Problem: find the pressure for which the calculated Fermi velocity of Ta (bcc) lies within 0.01 ×10⁵ m/s of 5.94 ×10⁵ m/s. Method: PBE, in Quantum ESPRESSO. Only the following settings are available for runs: 0, 2, 4, 6 and 8 GPa.

Starting at 0 GPa, we find 5.88 ×10⁵ m/s. An initial calculation at the limit of the range gave a value below the target. Only settings in one direction are therefore left, and 4 GPa follows with 6.02 ×10⁵ m/s. Drawing a straight line through the last two results, we expect the target near 1.7 GPa. We run at 2 GPa, the closest setting available, and obtain 5.95 ×10⁵ m/s. Since this is within the tolerance, the search is finished after three runs.